### Finding the biaxial strain in the (100) plane that gives SiGeSn (Cm) a chosen density

Calculations with GFN1-xTB, run in tblite 0.8.0, can tell us at which biaxial strain in the (100) plane the density of SiGeSn (Cm) comes to 4.75 g/cm³, within a tolerance of 0.01 g/cm³. The calculations can only be carried out at a fixed set of settings, namely -0.8, 0, +0.8 and +1.6 %.

We begin at 0 %, which gives 4.71 g/cm³. It is known that stretching a crystal usually lowers its density. Because the result obtained so far is too low, the next run uses -0.8 %, and it yields 4.76 g/cm³. With this, the target of 4.75 g/cm³ is met within the tolerance, and no further runs are needed. If we interpolate between the runs, the setting for exactly 4.75 g/cm³ comes out at about -0.640 %.